We search 12 crystals of space group I4/mmm that contain fluorine for one with a band gap of 7.129 eV within 0.200 eV, calculating band gap with HSE06@PBE in GPAW for one candidate at a time. All structures had been relaxed with PBEsol prior to these calculations.

The mean atomic mass of each candidate is known beforehand and listed below.

```
candidate      mean atomic mass (u)
SrCa2F6                          31
K2CaF4                           28
Mg3Br4F2                         48
Na5Li3F8                         18
Rb4SrMgZn2F12                    41
Ag5Cl4F                          70
Na2MgF4                          21
Cs2MgH2F2                        47
K2MgH2F2                         20
Rb2MgF4                          39
Rb2HgF4                          64
CsBrF                            77
```

Candidates are ordered using a trend found earlier for crystals of space group I4/mmm that contain fluorine, in which a higher mean atomic mass mostly goes with a smaller band gap.

1. The first candidate, Rb2MgF4, gives a band gap of 8.721 eV.
2. The next candidate, Mg3Br4F2, has a higher mean atomic mass of 48 u, chosen because the last result was too high. Its result is 4.533 eV.
3. From a linear fit to the last two results, the target corresponds to a mean atomic mass near 42 u. Rb4SrMgZn2F12, at 41 u, is calculated next: 7.195 eV.

The crystal therefore matches the target of 7.129 eV within tolerance, after three runs.